The task is to find the biaxial strain in the (0001) plane that brings the density of MoSeS (P6_3mc) to 5.985 g/cm³. A deviation of up to 0.010 g/cm³ is accepted. We use PBE+D3(BJ) in VASP. The calculations can be done at 0, +0.8, +1.6 and +2.4 % only.

First, a run at 0 %. It gives 6.221 g/cm³.

A value that is too high calls for a change of setting. Since stretching a crystal usually lowers its density, the change went toward +0.8 %. This gave 6.141 g/cm³.

By a linear estimate from the last two runs, the target lies near +2.36 %. The closest setting is +2.4 %. Its result is 5.984 g/cm³.

The value falls within the tolerance. The search took three runs in all.